This brief seeks the biaxial strain in the (001) plane that brings the volume per atom of MoAs (Pnma) to 16.448 Å³ within 0.020 Å³, using CHGNet 0.3.0 in the chgnet package. Calculations are restricted to -2, -1, 0, +1 and +2 %, with no values in between.

The first run, at −2 %, gives 16.339 Å³.

Because stretching a crystal usually gives it more volume, a value that is too low points towards 0 %. That setting yields 16.559 Å³.

Drawing a straight line through the last two results gives about −1.0 %, so the next run is at −1 %, the nearest setting. It gives 16.456 Å³.

The result is close enough to the target, and no further runs are needed.